The search is for a crystal among 11 crystals that contain nickel whose Debye temperature is 437 K, within 10 K. Candidates are calculated one at a time with SevenNet-l3i5 in SevenNet. From earlier calculations, the mean nearest-neighbour distances of the candidates are as follows.

```
candidate           mean nearest-neighbour distance (Å)
Ni2Pt7Ir (Cm)                                      2.67
Fe2CoNi (Pmmm)                                     2.42
Co2NiPd3Si3 (Pm)                                   2.31
NiPt3Si2Ge2 (Pm)                                   2.42
In2Ni6BiSb (Pmm2)                                  2.53
Mn2Ni9Pt (Cmmm)                                    2.48
Fe4Ni3 (I4mm)                                      2.48
Mn4FeNiB4 (C2/m)                                   1.99
NiCu2Ir (P4mm)                                     2.53
Sr2NiCuSb2 (P-6m2)                                 2.85
Ti4Ni4Si3Ge (Pm)                                   2.41
```

For crystals that contain nickel, previous results indicate that the Debye temperature is mostly lower where the mean nearest-neighbour distance is larger. The search uses this to select candidates.

1. The calculation for the first candidate, Sr2NiCuSb2, yields 224 K.
2. The result is too low. The next candidate therefore has a smaller mean nearest-neighbour distance: Mn2Ni9Pt, at 2.48 Å, which gives 389 K.
3. A linear estimate from the last two results places the target near a mean nearest-neighbour distance of 2.37 Å. The closest remaining candidate is Ti4Ni4Si3Ge, at 2.41 Å, which yields 459 K.
4. The value exceeds the target, so the search moves to a larger mean nearest-neighbour distance, taking Fe2CoNi (2.42 Å). Its result is 427 K.

The result agrees with 437 K within the tolerance, which identifies this crystal as the one sought.